Among 9 films with (100) faces, one with an ionisation energy of 4.247 eV, within 0.060 eV, was sought. Each candidate was calculated in turn with HSE06 in VASP. Relaxed structures were taken from prior PBEsol calculations. Earlier calculations had already given the band gap for every candidate, as shown in the following table.

| candidate | crystal structure | film | band gap (eV) |
|---|---|---|---|
| ZrO2(100) | P4_2/nmc | 5.4 Å | 4.03 |
| ThHfAg2P2O2(100) | – | 8 Å, Hf at the surface | 0.81 |
| BaBiBrO2(100) | I4mm | 6.1 Å | 2.49 |
| GePbSeS(100) | Pmn2_1 | 8.1 Å | 1.43 |
| BaCdAsF(100) | P4/nmm | 13.1 Å | 1.67 |
| In2CuPS2(100) | I-4m2 | 8.0 Å | 0.84 |
| Mg5TeS4(100) | I-4m2 | 6.2 Å | 2.69 |
| KLaTiO4(100) | P4/nmm | 3.8 Å | 4.90 |
| Al5Sb3As2(100) | I-4m2 | 4.2 Å | 1.98 |

In earlier results for films with (100) faces, those with a larger band gap mostly also had a higher ionisation energy, and this trend guided the search. BaBiBrO2(100) was taken as the first candidate. Its ionisation energy was 5.464 eV. The result was above the target, and the next candidate was chosen with a smaller band gap. This was In2CuPS2(100) (0.84 eV), which gave 5.176 eV. Being too high, this pointed to a crystal with a smaller band gap. The choice was ThHfAg2P2O2(100), with 0.81 eV, and it gave 4.271 eV. This crystal satisfied the target within the tolerance, and no further candidates were checked.